This experiment searches 13 films with (110) faces for an electron affinity of 2.4 eV, allowing 0.1 eV either way. Each candidate is calculated separately with HSE06@PBE, using GPAW. The structures used here had been relaxed beforehand with a different method, PBEsol. The table below summarises the band gap for each candidate, taken from earlier calculations.

```
candidate	crystal structure	film	band gap (eV)
GaAgSe2(110)	I-42d	6.3 Å	2.222
GaInP2(110)	I-42d	4.0 Å	2.497
SnO2(110)	rutile	16.8 Å	2.217
Si4PN3O2(110)	–	9 Å, P at the surface	2.925
CdSe(110)	zinc blende	17.2 Å	1.772
BeSe(110)	zinc blende	9.1 Å	3.026
GaPO4(110)	C222_1	5.0 Å	6.391
MgO(110)	–	7 Å, Mg at the surface	3.506
Zr3Sn3Te2S10(110)	–	8 Å, Te at the surface	1.085
MgSiP2(110)	I-42d	4.1 Å	2.023
AlP(110)	–	12 Å, P at the surface	1.944
SiGe2Sn(110)	I-42d	10.3 Å, H-capped	1.507
MgCdTe2(110)	I-42d	4.6 Å	3.111
```

Earlier results for films with (110) faces show that those with a larger band gap mostly have a smaller electron affinity. This guides the choice of the next candidate.

Starting with GaAgSe2(110), the calculated electron affinity is 4.2 eV. Because the last result exceeds the target, MgO(110) is taken next for its larger band gap of 3.506 eV. Its result is 2.4 eV. That is within the tolerance, so this is the crystal the search was meant to find.